Here 14 crystals of three elements are searched for a maximum zone-centre phonon frequency without LO shift of 547.60 cm⁻¹, within 20.00 cm⁻¹, with one candidate at a time calculated by r2SCAN+rVV10 in VASP. Listed below is the volume per atom of each candidate, taken from earlier calculations.

```
candidate,structure,volume per atom (Å³)
HfSeS,P3m1,23.730
TiMoTe4,P-6m2,26.827
In3As2P,I-4m2,27.260
GaInTe2,R3m,33.141
Pb2Bi2Se5,P-3m1,28.954
TiMoN2,Imm2,9.760
HfIN,R-3m,20.559
ZrSiC2,R3m,14.028
HgGeS,P3m1,25.061
TaSnS4,P-6m2,21.090
MoSeS,P-6m2,19.323
NbSiC2,R3m,12.697
Al3P2N,P3m1,16.765
Ge2SeS,Pmn2_1,22.404
```

Earlier results for crystals of three elements show that those with a larger volume per atom mostly have a lower maximum zone-centre phonon frequency without LO shift, which guides the choice among these candidates.

The search starts with HfIN, which gives 622.88 cm⁻¹.

Too high a result calls for a larger volume per atom, and Ge2SeS, with 22.404 Å³, gives 316.49 cm⁻¹.

By a linear estimate from the last two results, the target corresponds to a volume per atom of about 21.012 Å³. The closest remaining candidate, TaSnS4 at 21.090 Å³, gives 391.82 cm⁻¹.

Taken together, the results so far and the rule guiding the search place the sought crystal at a volume per atom between 20.559 Å³ and 21.090 Å³. None of the candidates not yet computed falls in that range, so the search closes after three runs without a match. The nearest value came from HfIN, at 622.88 cm⁻¹.